The question here is which of 11 crystals of space group Pa-3 has a minimum direct gap of 2.973 eV, within 0.200 eV. We calculate the minimum direct gap for one candidate at a time with HSE06@PBE in GPAW 26.7.0. The crystal structures had been relaxed with PBEsol before these calculations. The mean atomic mass is already known for every candidate, as listed below.

| candidate | mean atomic mass (u) |
|---|---|
| MgS2 | 29.48 |
| MgTe2 | 93.17 |
| CdO2 | 48.14 |
| PtP2 | 85.68 |
| MgSe2 | 60.75 |
| AlHO2 | 15.00 |
| ZnSe2 | 74.44 |
| HfO2 | 70.16 |
| ZnN2O6 | 21.04 |
| PtAs2 | 114.97 |
| InHO2 | 36.96 |

In earlier results for crystals of space group Pa-3, the crystals with a smaller minimum direct gap were mostly the ones with a higher mean atomic mass, so we use the mean atomic mass to guide the search. First up is PtAs2, with a minimum direct gap of 1.421 eV. To bring the value up, we choose a crystal with a lower mean atomic mass, namely MgTe2 (93.17 u). The result is 1.710 eV. The result is below the target, so we move to a lower mean atomic mass and try ZnSe2, at 74.44 u. It gives 1.775 eV. That is too low, so we pick a crystal with a lower mean atomic mass next: MgSe2, whose mean atomic mass is 60.75 u. It gives 2.743 eV. A linear estimate based on the last two results lands at a mean atomic mass of about 57.50 u. The nearest remaining candidate, CdO2 (48.14 u), gives 3.084 eV. This crystal meets the target of 2.973 eV within the tolerance, and the search ends.